**In search of the right strain along [010] under uniaxial stress: the mean nearest-neighbour distance of YSc2N3 (Cmcm)**

The aim here is to find the strain along [010] under uniaxial stress at which YSc2N3 (Cmcm) attains a mean nearest-neighbour distance of 2.1664 Å, to within 0.0004 Å. The answer comes from calculations with PET-OMat-S, run in UPET. Calculations are available only at the following settings: -2.25, -1.5, -0.75 and 0 %.

The first run, at 0 %, gives 2.1702 Å.

It is well established that stretching a crystal usually moves its atoms apart. As the current result was too high, the setting −0.75 % was the sensible next choice, and it returned 2.1666 Å. The result falls within the tolerance, which concludes the search.